The task is to find, among 10 crystals that contain boron, a crystal with a Young's modulus of 106 GPa. The tolerance is 10 GPa. The calculations use PET-OMAD-S in UPET, one candidate at a time.

The table below gives the mean nearest-neighbour distance for each candidate. These values come from earlier calculations.

| candidate | mean nearest-neighbour distance (Å) |
|---|---|
| GaB3P4 (P-43m) | 2.0401 |
| AlIn2BSb2As2 (Amm2) | 2.4071 |
| GaInB2N4 (I-4) | 1.7125 |
| Sc2AlBN4 (P4/mmm) | 1.9425 |
| AlB4Sb2As3 (Imm2) | 2.1636 |
| In4B2AsP5 (Cm) | 2.1798 |
| In3B3As2P4 (Cm) | 2.1246 |
| AlGaBSb3 (Imm2) | 2.4885 |
| Ga3BP4 (P-43m) | 2.1481 |
| AlB2N3 (Cmc2_1) | 1.6261 |

For crystals that contain boron, earlier results link mean nearest-neighbour distance and Young's modulus. When the mean nearest-neighbour distance is larger, the Young's modulus is mostly lower. This guides the search. The first crystal tried is AlB2N3. The result is 490 GPa. This result is too high. A crystal with a larger mean nearest-neighbour distance is tried next. That is AlIn2BSb2As2, with a mean nearest-neighbour distance of 2.4071 Å. It gives 71 GPa. This is below the target. A smaller mean nearest-neighbour distance should help. In4B2AsP5 has a mean nearest-neighbour distance of 2.1798 Å, and its result is 107 GPa. The value meets the target of 106 GPa. The search ends with this crystal.